The aim is to find the biaxial strain in the (0001) plane at which SiC (P3m1) has an electronic permittivity of 6.81, to within 0.01. I use r2SCAN in the unnamed code. All calculations start from structures relaxed with PBEsol. I can run calculations only at the following settings: 0, +1.2, +2.4 and +3.6 %.

My first run is at +2.4 %. It gives 6.73. This is too low. A single run does not tell me the direction, so I add a run at 0 % and get 6.61. The linear estimate from the last two runs is about +4.0 %. I run the closest setting, +3.6 %, and get 6.81. The value is close enough to 6.81, so I end the search after three runs.